Candidates: 11 crystals that contain silicon. Target: a maximum zone-centre phonon frequency without LO shift of 504.3 cm⁻¹, within 20.0 cm⁻¹. Method PET-OMAD-S, code UPET, one candidate per run.

The mean atomic mass of each candidate is already known and is listed below.

| candidate | mean atomic mass (u) |
|---|---|
| HfPtSi2 (Pmn2_1) | 107 |
| SrCu2SiS4 (I-42m) | 46 |
| SiC (zinc blende) | 20 |
| SiSn (zinc blende) | 73 |
| Ti3WSi8 (Amm2) | 46 |
| TaVSi (P4/nmm) | 87 |
| Zr3Ti5Si8 (Pmm2) | 46 |
| Si7GeC6 (Cm) | 24 |
| Ta2NbSi6 (C222) | 69 |
| HfSiGe4N8 (R3m) | 44 |
| Ru4Si3Pb (R3) | 87 |

Trend from earlier results, limited to crystals that contain silicon: higher mean atomic mass, mostly lower maximum zone-centre phonon frequency without LO shift. Candidates are picked accordingly.

1. First calculated: HfPtSi2, at 369.4 cm⁻¹.
2. This is too low, so the next candidate has a lower mean atomic mass: TaVSi, with 87 u. It gives 410.2 cm⁻¹.
3. A linear estimate from the last two results gives a mean atomic mass of about 41 u. The closest remaining candidate is HfSiGe4N8 (44 u), which yields 955.2 cm⁻¹.
4. Since the value is above the target, a candidate with a higher mean atomic mass follows: Ta2NbSi6, at 69 u. Result: 391.1 cm⁻¹.
5. Since the value is below the target, a candidate with a lower mean atomic mass follows: SrCu2SiS4, at 46 u. Result: 515.2 cm⁻¹.

This is the crystal sought, and the search ends.